## Target longitudinal speed of sound among crystals of space group Cm

The aim is to find a crystal among 10 crystals of space group Cm whose longitudinal speed of sound is 6.667 km/s, accurate to 0.080 km/s. Candidates are run one at a time with PET-OMat-S in UPET 0.3.1.

From previous calculations, the mean nearest-neighbour distance of each candidate is as follows.

| candidate | mean nearest-neighbour distance (Å) |
|---|---|
| AlGa3In2N6 | 1.9785 |
| Fe3CoPd3 | 2.5696 |
| Si3Ge2Sn | 2.4348 |
| Ti2VCr2N5 | 2.0083 |
| Si7Ge2SnC2 | 2.1273 |
| Si3Ge3Sn2 | 2.4887 |
| Si7GeSnC3 | 2.0565 |
| NbVW2Si5 | 2.6380 |
| Al6Sb3As2P | 2.5004 |
| FeCo3Ni | 2.4762 |

The choice is guided by earlier results for crystals of space group Cm, in which candidates with a larger mean nearest-neighbour distance mostly have a lower longitudinal speed of sound.

1. A first calculation, for Si3Ge3Sn2, yields a longitudinal speed of sound of 4.857 km/s.
2. Too low, then, so we look for a smaller mean nearest-neighbour distance and pick Si7Ge2SnC2 (2.1273 Å). The result is 6.649 km/s.

This crystal is the one sought, which ends the search after two runs.